We calculate the mean nearest-neighbour distance of 10 crystals that contain silicon one by one with PW91 in SIESTA until one lands within 0.04 Å of 2.58 Å.

We have the mean atomic mass for all candidates in advance, as listed here.

| candidate | mean atomic mass (u) |
|---|---|
| LuIn2Si (P4/mmm) | 108 |
| Ni2SiGe (P2_1/m) | 55 |
| In2Si2O7 (C2/m) | 36 |
| ZrSi3GeSnN8 (Pm) | 34 |
| Si2Sn2Pb (R3m) | 100 |
| TiTaSi2 (Pmmm) | 71 |
| Li2SiPb (P6_3/mmc) | 62 |
| Ta2SiGe (Pmmm) | 116 |
| Sc2Si2O7 (C2/m) | 23 |
| MgSiN2 (R3m) | 20 |

Among crystals that contain silicon, those with a higher mean atomic mass mostly have a larger mean nearest-neighbour distance, according to earlier results. We use this to choose the next candidate. First, In2Si2O7 yields 1.74 Å. That is too low, so the next candidate has a higher mean atomic mass: Si2Sn2Pb, at 100 u. It gives 2.67 Å. Too high. The next choice is TiTaSi2, with a lower mean atomic mass of 71 u, and it returns 2.60 Å. This crystal satisfies the target of 2.58 Å within the tolerance, and the search closes after three runs.